## Search for a target density among crystals that contain oxygen

This entry documents a search among 15 crystals that contain oxygen for a density of 4.3 g/cm³ (tolerance 0.2 g/cm³), evaluating candidates individually with r2SCAN in VASP 6.6.1.

The mean atomic mass, known for all candidates, is given in the table below.

| candidate | mean atomic mass (u) |
|---|---|
| AgNbO3 (P4/mbm) | 49.75 |
| CsLaGe2O6 (P4/mmm) | 51.31 |
| MgCuO2 (R3m) | 29.96 |
| CdWPb2O6 (Imm2) | 80.66 |
| GdLuO3 (P-3m1) | 76.04 |
| Hf2Si2SO7 (Cm) | 46.43 |
| LaYMgO4 (I4mm) | 45.16 |
| ZrSnO4 (Pnc2) | 45.66 |
| Ca2SO (P4/mmm) | 32.05 |
| Ba3Sc2HfO9 (P-3m1) | 54.96 |
| KAlMo2O8 (P-3m1) | 32.16 |
| Sr3SiO (Pm-3m) | 61.39 |
| Na2GeO3 (Cmc2_1) | 27.77 |
| Ba2SrSeO6 (Fm-3m) | 53.72 |
| Ba2SbPO6 (Fm-3m) | 52.34 |

For crystals that contain oxygen, earlier results indicate that mean atomic mass and density mostly rise together. Candidates with a higher mean atomic mass are therefore expected to have a higher density.

Hf2Si2SO7 is taken first. Its density comes out as 6.4 g/cm³. To bring the result down, a crystal with a lower mean atomic mass is chosen, namely MgCuO2 at 29.96 u, and it yields 4.3 g/cm³. As the result falls within the tolerance, this crystal is the one the search was for.